Using vdW-DF-cx in SIESTA 5.4.2, we searched for the strain along [100] under uniaxial stress at which the mean nearest-neighbour distance of TiAl (P4/nmm) equalled 2.8010 Å within 0.0030 Å. Calculations were limited to the settings -1.5, -1, -0.5 and 0 %.

A first run was made at -0.5 %. It gave 2.8070 Å.
The result so far was too high. Since stretching a crystal usually moves its atoms apart, the next run used -1.5 %, which gave 2.7788 Å.
The target lay between the results at -1.5 % and -0.5 %, so the next run was made at -1 %, between the two. It gave 2.7929 Å.
Between -1 % and -0.5 % there were no further settings to try. The target, 2.8010 Å, lay between their results, and both missed it by more than the tolerance. The closest result was 2.8070 Å, from -0.5 %. A linear interpolation reached the target at about -0.71 %.